To find a density of 5.2 g/cm³, within 0.2 g/cm³, among 11 crystals that contain silicon, we evaluate the candidates one at a time with PBEsol in VASP 6.6.1.

Each candidate's mean atomic mass is known in advance, as the following table shows.

| candidate | structure | mean atomic mass (u) |
|---|---|---|
| Y3SiF5 | P-62m | 43.3 |
| ZnFe2Co4Si | R-3m | 55.1 |
| NbWSi3Ge | Pm | 72.3 |
| Si2Ge3Sn | Cm | 65.5 |
| Si3SnO8 | P2/m | 27.6 |
| Si3Ge | P-4m2 | 39.2 |
| Co2RuSi | Heusler | 61.8 |
| LaCoSi2 | Cmcm | 63.5 |
| LaRhSi3 | I4mm | 65.2 |
| Si3SnSe4S4 | P1 | 53.9 |
| Zr3CuPd3Si2 | P-62m | 79.2 |

Earlier results for crystals that contain silicon show that those with a higher mean atomic mass mostly have a higher density, and this guides the choice of the next candidate.

The first candidate is LaRhSi3, and its density is 6.2 g/cm³. To bring the result down, the next candidate is ZnFe2Co4Si, whose mean atomic mass of 55.1 u is lower. It gives 8.4 g/cm³. Contrary to the rule of thumb, ZnFe2Co4Si takes the result further from the target. The mean atomic mass evidently does not decide everything, and we continue. Since the value is too high, the search moves to Si3SnO8, whose mean atomic mass is lower at 27.6 u. Its result is 5.2 g/cm³. This crystal is the one the search looks for, so the search ends.